Band gap of SnO2 (rutile) as a function of biaxial strain in the (001) plane

This section finds the biaxial strain in the (001) plane giving SnO2 (rutile) a band gap of 0.956 eV, within 0.010 eV, using LDA calculations in CP2K. Calculations are available only at 0, +0.75, +1.5 and +2.25 %.

At 0 %, the first calculation yields 1.080 eV. The search started at an end of the setting range. That run gave a value above the target, so the remaining candidates all lie on one side of it. +0.75 % is next and gives 1.003 eV. The last two runs, joined by a straight line, give an estimate of +1.21 %. At +1.5 %, the nearest setting available, the result is 0.931 eV. Result: no setting within the tolerance. Neighbouring settings +0.75 % and +1.5 % give values on either side of 0.956 eV. The nearer one is +1.5 %, at 0.931 eV. Interpolating linearly, 0.956 eV would be reached at about +1.24 %.